Picking one of the crystals of space group Cmmm by its maximum zone-centre phonon frequency without LO shift

We search 11 crystals of space group Cmmm for a maximum zone-centre phonon frequency without LO shift of 836.7 cm⁻¹. The tolerance is 30.0 cm⁻¹. Candidates are calculated one at a time with MACE-MPA-0 in MACE. The volume per atom of every candidate is known from earlier calculations. Here they are.

```
candidate  volume per atom (Å³)
MoSnS4                     21.6
InCo2Ni                    13.3
TaBiS4                     24.7
Re2MoO9                    15.3
TiNbV2O8                   11.1
Ni3RuSi8                   13.9
SiGeO4                      8.9
Co2NiPt                    12.4
TiSi2SnO8                   9.7
NbVSe4                     22.6
In3Ni2Au                   19.4
```

Earlier results on crystals of space group Cmmm help here. Where the volume per atom is larger, the maximum zone-centre phonon frequency without LO shift is mostly lower. The next candidate is chosen on this basis.

We start with TaBiS4. The result is 362.8 cm⁻¹. Too low. The next choice is Ni3RuSi8, whose volume per atom is smaller, at 13.9 Å³. Its result is 354.8 cm⁻¹. This goes against the rule of thumb: Ni3RuSi8 lies further from the target. The volume per atom alone does not decide the outcome. We go on. We are below the target. We pick a crystal with a smaller volume per atom. That is TiSi2SnO8, with 9.7 Å³, and it gives 850.4 cm⁻¹. With 850.4 cm⁻¹, TiSi2SnO8 reaches the target of 836.7 cm⁻¹. The search ends after three runs.